## Choosing the share of Cu replaced by Au to tune the density of ZnCu3 (P-6m2)

We searched for the share of Cu replaced by Au that brings the density of ZnCu3 (P-6m2) to 12.64 g/cm³ within 0.40 g/cm³, using PET-OMAD-S in UPET. No setting other than 0, 22.2, 44.4, 77.8 and 100 % can be run.

A first calculation at 100 % yields 16.75 g/cm³.
With the first run at an extreme setting and its value too high, the search can only continue to one side. 44.4 % gives 12.86 g/cm³.
That matches 12.64 g/cm³ within tolerance, so the search stops here, after two runs.